## Strain along [0001] under uniaxial stress and the volume per atom of Pb3SeS2 (P-3m1)

At which strain along [0001] under uniaxial stress does the volume per atom of Pb3SeS2 (P-3m1) reach 26.516 Å³, within 0.009 Å³? Calculations with PBEsol in VASP 6.6.1 answer this. Only the settings -0.75, 0, +0.75 and +1.5 % are available for runs.

The search begins at +1.5 %, with a result of 26.692 Å³. A value that is too high calls for a change of setting. Since stretching a crystal usually gives it more volume, the change went toward +0.75 %. This gave 26.632 Å³. By a linear estimate from the last two runs, the target lies near −0.70 %. The closest setting is −0.75 %. Its result is 26.511 Å³. This meets the target of 26.516 Å³ within the tolerance. The search ends after three runs.